We want to find the biaxial strain in the (001) plane at which the volume per atom of CoCu2Ag (C2/m) reaches 13.58 Å³, within 0.01 Å³. To answer this, we run PBE calculations in GPAW. Calculations can be run only at the settings 0, +1, +2 and +3 %.

We start with 0 % and obtain 13.32 Å³. The result is too low. Physics helps with the next choice here: stretching a crystal usually gives it more volume. Following this, we move to +2 %, which gives 13.49 Å³. By a linear estimate through the last two runs, the target lies near +3.1 %. The run at +3 %, the nearest available setting, gives 13.58 Å³. Since this falls within the tolerance, the search ends after three runs.